Aim of these runs: find the biaxial strain in the (111) plane at which the maximum zone-centre phonon frequency without LO shift of Cu3AsS4 (P-43m) comes to 320.18 cm⁻¹ within 0.80 cm⁻¹. Method: PBEsol, program: the unnamed code. I can only run the calculations at 0, +1, +2 and +3 %.

The first setting I try is 0 %. Result: 330.75 cm⁻¹. Result of the first run too high, and that run used the extreme setting at its end of the range. So I can only move one way. +1 % gives 325.28 cm⁻¹. From a straight line through the last two runs the target should lie at about +1.9 %. At +2 %, the closest I can use, I get 319.99 cm⁻¹. That is inside the tolerance, and I need no further runs.